To settle which pressure yields a density of 5.323 g/cm³ for Co3RuSi8 (C2/m), within 0.030 g/cm³, a series of PBE calculations was run in CP2K 2026.2. Because runs can only be performed at 0, 5, 10 and 20 GPa, the question comes down to choosing among these settings.

To begin with, a run at 0 GPa gives 5.182 g/cm³. So far the result is too low. Physics offers a guide here: pressure raises the density. Following that hint, the next run uses 10 GPa and yields 5.456 g/cm³. A linear estimate from the last two runs points to roughly 5.1 GPa, so the next run uses the nearest available setting, 5 GPa, and yields 5.325 g/cm³. This result is close enough to the target of 5.323 g/cm³, and the search stops.